**Tuning the minimum direct gap of TiMnO3 (R3c) by pressure**

This memo reports a search for the pressure at which TiMnO3 (R3c) has a minimum direct gap of 0.76 eV, to within 0.02 eV. All runs use PBEsol in VASP 6.6.1. Only the following settings can be checked: 0, 2, 4 and 8 GPa.

At 0 GPa, the starting point, the result is 0.87 eV. Run one was made at the end of the range and returned too high a value. That leaves settings on one side only. 4 GPa comes next and gives 0.79 eV. Since the last step moved toward the target without reaching it, the next run is at 8 GPa. Result: 0.71 eV. Result of the search: no setting found. The target, 0.76 eV, falls between the values for the neighbouring settings 4 GPa and 8 GPa, and neither is close enough. 4 GPa is nearer, at 0.79 eV. Interpolating linearly, the target would be reached at about 5.5 GPa.